**O (C2/m): finding the pressure that gives a chosen band gap**

The question is which pressure gives O (C2/m) a band gap of 1.12 eV, to within 0.02 eV. I answered it with TASK calculations in VASP. All structures had been relaxed with r2SCAN+D3(BJ) before these runs. Runs are only available at 0, 1.5, 3, 4.5 and 6 GPa.

First run at 1.5 GPa, result 1.34 eV. Too high, but one run can't show which way to move. A second run at 3 GPa: 1.22 eV.

The last two runs, joined by a straight line, put the target near 4.2 GPa. The closest available, 4.5 GPa, gives 1.12 eV. 4.5 GPa does it, with 1.12 eV against the target of 1.12 eV. Total: three runs.